Which of 14 crystals that contain selenium has a volume per atom of 27.6 Å³, within 0.5 Å³, is determined with PBEsol in CP2K, the volume per atom being calculated for one candidate at a time.

The mean atomic mass of each candidate is already known and is listed below.

<table>
<tr><th>candidate</th><th>mean atomic mass (u)</th></tr>
<tr><td>GeSnSe2 (R-3m)</td><td>87.32</td></tr>
<tr><td>ZnSnSe2 (R-3m)</td><td>85.51</td></tr>
<tr><td>ZnCd2SeS2 (Imm2)</td><td>72.22</td></tr>
<tr><td>Cd2SeS (Pmn2_1)</td><td>83.96</td></tr>
<tr><td>Cd2TeSe (R-3m)</td><td>107.85</td></tr>
<tr><td>Zn5Te2Se2S (R3m)</td><td>77.21</td></tr>
<tr><td>Sn2TeSe (P4/mmm)</td><td>111.00</td></tr>
<tr><td>NbSe (NiAs type)</td><td>85.94</td></tr>
<tr><td>Sr3SeO2 (P-3m1)</td><td>62.30</td></tr>
<tr><td>Sn5Te3Se2 (R-3m)</td><td>113.43</td></tr>
<tr><td>Cd2PbTe2Se (Cm)</td><td>127.70</td></tr>
<tr><td>BaW2Se6 (C2/m)</td><td>108.76</td></tr>
<tr><td>GaCuSeO (P3m1)</td><td>57.06</td></tr>
<tr><td>GaCuSe2 (I-42d)</td><td>72.80</td></tr>
</table>

Earlier results for crystals that contain selenium show that a higher mean atomic mass mostly goes with a larger volume per atom. This is used to guide the choice. GeSnSe2 is calculated first and yields 24.8 Å³. The value lies below the target. The next candidate, Cd2TeSe, has a higher mean atomic mass (107.85 u) and yields 25.2 Å³. Too low a value is obtained, so the search moves to a higher mean atomic mass. For Sn5Te3Se2, with 113.43 u, the result is 30.4 Å³. From a linear estimate through the last two results, the target corresponds to a mean atomic mass of about 110.43 u. The closest remaining candidate is Sn2TeSe, with 111.00 u, which yields 30.1 Å³. The value lies above the target. The next candidate, BaW2Se6, has a lower mean atomic mass (108.76 u) and yields 28.3 Å³. From the results so far and the rule that guided the search, the wanted crystal is expected to have a mean atomic mass between 107.85 u and 108.76 u. No untried candidate falls in this range, so the search is ended here. The closest result was obtained for BaW2Se6, with 28.3 Å³.